We want the thickness of a film with (11-20) faces at which GaN (wurtzite) has an electron affinity of 4.207 eV, to within 0.010 eV, and we find it with WC calculations in SIESTA. For the geometry, an earlier relaxation with PBEsol was used. The choice is limited to the settings that can actually be calculated, namely 4.8, 8, 11.1 and 14.3 Å.

To begin with, a run at 8 Å gives 4.011 eV. That is too low, and a single run does not show which way to go, so the next run is at 14.3 Å. It gives 3.951 eV. Since the value drifted further from the target, we switch to the other side, at 4.8 Å, and get 4.203 eV. With this result inside the tolerance, the search is complete after three runs.